We look among 9 crystals that contain lutetium for a Fermi velocity of 3.80 ×10⁵ m/s within 0.20 ×10⁵ m/s, calculating one candidate after another with r2SCAN in the unnamed plane-wave code.

Volume per atom for each candidate, from earlier calculations:

| candidate | structure | volume per atom (Å³) |
|---|---|---|
| LuGa3 | Cu3Au type | 18.1 |
| LuAg | CsCl type | 22.1 |
| SmLuIn2 | Heusler | 27.1 |
| LuH2 | fluorite | 10.4 |
| LuHg | CsCl type | 23.7 |
| LuS | NiAs type | 19.7 |
| LuAu2 | I4/mmm | 19.8 |
| LuS | rock salt | 19.3 |
| LuMg3 | Cu3Au type | 24.2 |

Among crystals that contain lutetium, a larger volume per atom has mostly gone with a lower Fermi velocity in earlier results, and the choice follows this.

Start with LuS (rock salt): 9.73 ×10⁵ m/s. To come down, the search turns to a larger volume per atom: SmLuIn2 (volume per atom 27.1 Å³) yields 1.39 ×10⁵ m/s. By a straight line through the last two results, the target lies at a volume per atom of about 24.8 Å³, so LuMg3 (24.2 Å³) is next: 5.75 ×10⁵ m/s. The search closes without a find. Between 24.2 Å³ and 27.1 Å³, where the results and the guiding rule put the volume per atom of the wanted crystal, there is no untried candidate. Of all results, the one for LuMg3 came closest, at 5.75 ×10⁵ m/s.